Selecting a crystal from crystals that contain bromine by its band gap

This part of the report searches 8 crystals that contain bromine for one with a band gap of 2.032 eV, within 0.100 eV, and the band gap of each candidate is calculated in turn with rev-vdW-DF2 in VASP. Before these calculations, the structures of the crystals had been relaxed with a different method, r2SCAN. The mean atomic mass of every candidate is already known and is listed in the table below.

```
candidate   structure  mean atomic mass (u)
CsAg2BrCl2       Cmcm                  83.2
Cd2AsBr         P-6m2                  94.9
WPb3BrClO5       Cmcm                  91.0
CsAg2Br3         Cmcm                  98.1
Cs2HgPBr6      P4/mmm                  97.7
Cs2AuPBr6      P4/mmm                  97.3
Au4Br2N3Cl         C2                 102.5
CsKGe2Br6          Pm                  79.7
```

Among crystals that contain bromine, previous results suggest that when the mean atomic mass is higher, the band gap is mostly smaller, so this relation was used to select candidates. The first candidate is CsKGe2Br6, whose band gap comes out as 3.024 eV. Because the last result is too high, WPb3BrClO5 was taken next, as its mean atomic mass of 91.0 u is higher, and the calculation gives 2.412 eV. According to a straight line through the last two results, a mean atomic mass of about 98.0 u should meet the target. The closest of the remaining crystals is CsAg2Br3, with 98.1 u, which gives 2.034 eV. Since this result lies within the tolerance, this crystal is the one being looked for, and the search was complete after three runs.